The aim is to find the strain along [0001] under uniaxial stress that brings the minimum direct gap of SrMg2As2 (P-3m1) to 1.161 eV, with a tolerance of 0.010 eV. Runs were done with PBEsol in PySCF 2.15.1. Calculations can be carried out at 0, +1.5, +3 and +4.5 % only.

A first calculation was made at 0 %, giving 1.446 eV. The first run was made at an extreme of the available settings, and its result was too high. Only settings on one side therefore remain, so +1.5 % was tried next. This gave 1.375 eV. The change was in the right direction but too small, so the next run was made further on, at +3 %. This gives 1.273 eV. From a straight line through the two most recent results, the target should be met near +4.6 %. The run was made at +4.5 %, the nearest possible setting, giving 1.158 eV. The target of 1.161 eV is thus met within tolerance, and the search stops here.